# Effect of biaxial strain in the (10-10) plane on the in-plane stress of Ta4MoC5 (R-3m)

The question is at which biaxial strain in the (10-10) plane the in-plane stress of Ta4MoC5 (R-3m) reaches -10.639 GPa, within 1.000 GPa. We answer it with PBEsol calculations in Quantum ESPRESSO. For this question, the choice is limited to -1.5, -0.75, +0.75 and +1.5 %, since those are the only settings at which runs are possible.

Starting at +1.5 %, we obtain 9.574 GPa.

The current value is too high, and more stretching needs more tensile stress. This points to -0.75 % as the next setting. The run gives -5.304 GPa.

Fitting a straight line to the last two runs gives about -1.56 %. The nearest available setting, -1.5 %, yields -10.922 GPa.

This falls inside the tolerance, so no further runs are needed. In total the search took three runs.